Problem: determine the pressure that gives Ti (P6/mmm) a lattice parameter a of 4.46 Å ± 0.01 Å. Method: PBEsol, as run in the unnamed plane-wave code. The setting can take only the values 0, 4, 8 and 12 GPa, and each run uses one of these.

A first calculation at 0 GPa gives 4.52 Å. Result so far: too high. Physical basis for the next step: pressure usually shortens the lattice parameters. Next setting: 8 GPa, giving 4.42 Å. A straight line through the last two points puts the target near 4.8 GPa. We run at 4 GPa, the nearest available setting, and obtain 4.47 Å. Since this value is within the tolerance, no further run is needed. In total, the search took three runs.

All runs described above are collected in the following table in the order of execution.

\begin{tabular}{lr}
\hline
pressure (GPa) & a (Å) \\
\hline
0 & 4.52 \\
8 & 4.42 \\
4 & 4.47 \\
\hline
\end{tabular}